We look for a crystal among 11 crystals of space group P-3m1 with a density of 15.22 g/cm³, to within 0.30 g/cm³. Each run covers one candidate, with PBEsol in VASP 6.6.1.

Each candidate's mean atomic mass is known beforehand:

| candidate | mean atomic mass (u) |
|---|---|
| RhRu5 | 101.38 |
| ZnCd2O3 | 56.37 |
| Ti4V2CN | 39.92 |
| InAlN2 | 42.45 |
| NaIrS2 | 69.83 |
| HfTa | 179.72 |
| Al2InF9 | 28.31 |
| SbTe | 124.68 |
| Mg2HgO3 | 49.53 |
| SrAl2Ga2 | 56.21 |
| EuCd2As2 | 105.32 |

The choice is guided by earlier results for crystals of space group P-3m1: there, a higher mean atomic mass mostly means a higher density.

The first candidate is NaIrS2, with a density of 6.51 g/cm³. Since the value is too low, we pick SbTe, whose mean atomic mass is higher at 124.68 u. The result is 6.66 g/cm³. Too low. We move to a higher mean atomic mass and take HfTa (179.72 u), which gives 15.22 g/cm³. With the target, 15.22 g/cm³, met, this is the crystal sought. The search ends after three runs.